# Search over the biaxial strain in its plane for a desired band gap of ZnSn3O4 (single layer)

The target is a band gap of 2.52 eV for ZnSn3O4 (single layer), to within 0.01 eV. Runs with PBE in GPAW 26.7.0 at different values of the biaxial strain in its plane are used to locate it. Before these calculations, all structures were relaxed with PBEsol. We were able to run the calculations at 0, +1.5, +3 and +4.5 %, and at no other settings.

At 0 %, the starting point, the result is 2.59 eV. The starting setting was at one end of the range, and the value it produced is too high. This leaves only settings on one side to try. We therefore continue with +3 %, which yields 2.43 eV. Drawing a straight line through the two most recent points gives roughly +1.3 % for the target. The closest setting we can use is +1.5 %, and it yields 2.53 eV. This is within the tolerance of the target, so the search ends here.

For reference, every run from the preceding steps is collected here in chronological order.

| strain (%) | band gap (eV) |
|---|---|
| 0 | 2.59 |
| 3 | 2.43 |
| 1.5 | 2.53 |